Here is the search for a volume per atom of 12.33 Å³, within 0.20 Å³, among 8 crystals that contain scandium. Each candidate was calculated in turn with PBEsol in VASP 6.6.1.

Each candidate's mean atomic mass was known in advance:

| candidate | mean atomic mass (u) |
|---|---|
| KScNb2O6 (P4/mmm) | 37 |
| Sc2AlGaN4 (I4/mmm) | 30 |
| LaScO3 (C2/m) | 46 |
| ScFe2 (cubic Laves) | 52 |
| ScZnSb (half-Heusler) | 77 |
| Sc3AlN4 (R-3m) | 27 |
| ScNbMnCo (P4mm) | 63 |
| MgSc2SnO6 (Imm2) | 33 |

Among crystals that contain scandium, a higher mean atomic mass has mostly gone with a larger volume per atom in earlier results. That steered which candidate I picked next.

1. First up was ScNbMnCo, with a result of 14.28 Å³.
2. With the result too high, ScFe2 came next because of its lower mean atomic mass (52 u). It gave 13.34 Å³.
3. The last two results, joined by a straight line, point to a mean atomic mass of about 40 u. Among those left, KScNb2O6 is closest with 37 u. Its result was 12.75 Å³.
4. Too high, so I picked MgSc2SnO6, whose mean atomic mass of 33 u is lower. Its result was 11.89 Å³.

The search has come to an end without a match. Going by the results so far and the rule that guided the search, the crystal we want should have a mean atomic mass between 33 u and 37 u, but none of the untried candidates falls in that range. The closest I got was KScNb2O6, at 12.75 Å³.